At which biaxial strain in the (001) plane does the mean nearest-neighbour distance of Sr2HfRuO6 (C2/m) reach 2.118 Å, within 0.001 Å? This section answers the question with r2SCAN calculations in VASP. The runs can only be made at the following settings: 0, +1.5, +3 and +4.5 %.

The search begins with a run at 0 %, which gives 2.111 Å.
We know that stretching a crystal usually moves its atoms apart. With the current value too low, this points to +3 % as the next setting, which gives 2.127 Å.
A linear estimate from the last two runs puts the target near +1.3 %. The nearest setting we can use is +1.5 %. It gives 2.118 Å.
This meets the tolerance, and the search finishes.